Goal: a formation energy of -0.76 eV/atom, within 0.02 eV/atom, among 10 crystals that contain aluminium. Method: PBE in VASP, applied to one candidate after another.

The volume per atom of every candidate is known from earlier calculations. Here they are.

| candidate | structure | volume per atom (Å³) |
|---|---|---|
| Ti2Al2RhRu3 | P4/mmm | 14.18 |
| AlInAsP | Pmm2 | 24.84 |
| ZrHfAl2Si2 | P-3m1 | 16.85 |
| LaDy3Al6Co2 | P6_3/mmc | 20.80 |
| AlGa2N3 | I-4m2 | 11.38 |
| Y2Zr3Al3 | Amm2 | 22.54 |
| Al8AsP7 | Pmm2 | 21.18 |
| Al3Ga2As3P2 | R3m | 22.48 |
| ScAl2Fe4Ni5 | P4/mmm | 12.22 |
| Al3Ga3WO12 | R3 | 9.86 |

The trend holds within crystals that contain aluminium. Earlier results link a larger volume per atom to a higher formation energy in most cases. So the volume per atom guides the choice.

We calculate ScAl2Fe4Ni5 first. Its formation energy is -0.27 eV/atom. The last result is too high. So the next candidate has a smaller volume per atom: Al3Ga3WO12, at 9.86 Å³. It gives -2.25 eV/atom. Linear estimate from the last two results: volume per atom about 11.64 Å³. Closest remaining candidate AlGa2N3 (11.38 Å³) gives -0.77 eV/atom. That crystal meets the target of -0.76 eV/atom. The search ends after three runs.